At what share of Hg replaced by Cd does the volume per atom of HgTe (zinc blende) equal 34.805 Å³ to within 0.020 Å³? This is determined by SevenNet-l3i5+D3(BJ) calculations in SevenNet 0.13.0. Runs can be performed at 0, 25, 50, 75 and 100 %, and at no other setting.

The first run, at 100 %, gives 34.746 Å³. With 50 %, the next run gives 34.968 Å³. This setting was chosen because the first run, made at the outermost available setting, gave a value below the target, which leaves settings on one side only. From the last two runs a linear estimate gives about 87 %, so the next run is at 75 %, the nearest setting to it. It returns 34.860 Å³. None of the available settings gives a result within the tolerance of the target value. The results for 75 % and 100 %, which are neighbours, enclose 34.805 Å³. The closer one belongs to 75 % and amounts to 34.860 Å³. Linear interpolation places the target at about 87 %.